## Finding a crystal with a given longitudinal speed of sound among elemental crystals

The question here is which of 10 elemental crystals has a longitudinal speed of sound of 6.4 km/s, to within 0.1 km/s. We calculate the longitudinal speed of sound for one candidate at a time with WC in GPAW. Earlier calculations give the following volumes per atom for the candidates.

| candidate | volume per atom (Å³) |
|---|---|
| Ir (fcc) | 14.143 |
| C (diamond) | 5.618 |
| W (bcc) | 15.776 |
| Ru (fcc) | 13.450 |
| Ta (bcc) | 17.801 |
| Sn (diamond) | 34.790 |
| Hf (fcc) | 21.742 |
| Pt (fcc) | 15.199 |
| Rh (fcc) | 13.723 |
| Sc (fcc) | 23.573 |

Earlier results for elemental crystals show that those with a larger volume per atom mostly have a lower longitudinal speed of sound, which guides the choice.

The search begins with Ta, giving 4.2 km/s. The result is too low. Choosing a smaller volume per atom, we take Rh, whose volume per atom is 13.723 Å³, and get 6.4 km/s. That makes this the crystal we were after, and the search is complete.